This section shows how the biaxial strain in the (11-20) plane needed for a minimum direct gap of 1.600 eV in Zn2SeS (P3m1) can be found by calculation. We accept a deviation of 0.020 eV and use r2SCAN in VASP. It should be kept in mind that runs are possible at 0, +1, +2 and +3 % and at no other settings.

To begin with, we try 0 %, and the result is 2.032 eV. Since the first run sat at the edge of the available settings and its value was too high, the remaining settings all lie on one side. Of these, +2 % is tried next and gives 1.755 eV. The last two runs define a straight line, which crosses the target at approximately +3.1 %. At the nearest available setting, +3 %, we obtain 1.611 eV. This is within the tolerance of the target, so the search ends here after three runs.